The biaxial strain in the (100) plane that brings the volume per atom of Al4Ga3As6P (Cm) to 22.482 Å³ ± 0.070 Å³ is sought, using PBE in VASP 6.6.1. The available settings are limited to -2, -1, 0, +1 and +2 %. No other values can be run.

A first calculation at 0 % yields 23.207 Å³. Stretching a crystal usually gives it more volume. As the value is too high, −1 % is the next setting to try. It gives 22.864 Å³.

A straight line through the last two runs reaches the target near −2.1 %. The nearest available setting, −2 %, gives 22.529 Å³. With this result inside the tolerance, the search ends. It took three runs.